## Tuning the lattice parameter a of ZnSnB4 (Pmmm) by pressure

At which pressure does the lattice parameter a of ZnSnB4 (Pmmm) reach 3.075 Å, within 0.003 Å? Calculations with PBEsol in VASP 6.6.1 answer this. Runs are available only at 0, 4, 8 and 16 GPa.

The run at 0 GPa comes first and gives 3.094 Å.

So far the value was too high. The next setting, 4 GPa, lies on the side indicated by the fact that pressure usually shortens the lattice parameters. Its result was 3.076 Å. This is within the tolerance. The search ends after two runs.